Calculations with HISS in the unnamed code are used to identify which of 11 crystals of two elements reaches a maximum zone-centre phonon frequency without LO shift of 697.95 cm⁻¹, within 20.00 cm⁻¹. The candidates are treated one at a time. The candidates are listed below together with their mean atomic mass, which is known beforehand.

```
candidate    structure  mean atomic mass (u)
BaPb2        CdI2 type                183.91
Nb2O5             C2/m                 37.97
ZnS          rock salt                 48.72
TaSi2             Fddd                 79.04
CoN        zinc blende                 36.47
BaO           P6_3/mmc                 76.66
Li3N         ReO3 type                  8.71
CoGe2         fluorite                 68.06
NiSi2         fluorite                 38.29
Ag3P         ReO3 type                 88.65
Ta2S5             Cmmm                 74.60
```

Among crystals of two elements, previous calculations indicate that a higher mean atomic mass usually goes with a lower maximum zone-centre phonon frequency without LO shift. This trend informs which candidate to examine next.

Calculated first, BaPb2 has a maximum zone-centre phonon frequency without LO shift of 111.79 cm⁻¹. Too low, then. Moving to a lower mean atomic mass leads to TaSi2 (79.04 u), for which the calculation returns 467.62 cm⁻¹. The target should lie near a mean atomic mass of 11.16 u, by a straight line through the last two results. Li3N has 8.71 u, the nearest value left. The calculation gives 697.36 cm⁻¹. This crystal is therefore the one sought, and the search ends here.